Screening of crystals of four elements for a set minimum direct gap

Which of 12 crystals of four elements has a minimum direct gap of 2.384 eV, within 0.060 eV? The minimum direct gap is calculated with r2SCAN in GPAW, one candidate at a time. PBEsol was used beforehand to relax the crystal structures.

Below, the known mean atomic mass is given for each candidate.

| candidate | mean atomic mass (u) |
|---|---|
| Ga6SbAs2P3 (Cm) | 65 |
| CdPbTe2O6 (Pm) | 67 |
| TaAlGe2O6 (Fm-3m) | 45 |
| Ga4SbAsP2 (Pmm2) | 67 |
| YScInN3 (Imm2) | 48 |
| GaIn2AsP2 (I-4m2) | 73 |
| MgCd3SeS3 (P3m1) | 67 |
| Na2NbBiO6 (R3) | 44 |
| BaTi2PbO6 (Imm2) | 54 |
| AlGa7As5P3 (Cm) | 61 |
| YAlGa2As4 (Pm) | 69 |
| Cs2SnPbCl6 (P4/mmm) | 80 |

The choice is guided by earlier results for crystals of four elements: those with a higher mean atomic mass mostly have a smaller minimum direct gap. CdPbTe2O6 is the first candidate. Its minimum direct gap is 2.004 eV. AlGa7As5P3 follows, as its mean atomic mass of 61 u is lower and the last result was too low. The result is 1.464 eV. With AlGa7As5P3, the result moved away from the target, against expectation from mean atomic mass. Other factors play a part, and the search goes on. Since the result is too low, TaAlGe2O6 is chosen for its lower mean atomic mass (45 u). It gives 2.389 eV. This matches the target of 2.384 eV within the tolerance, and after three runs the crystal sought has been found.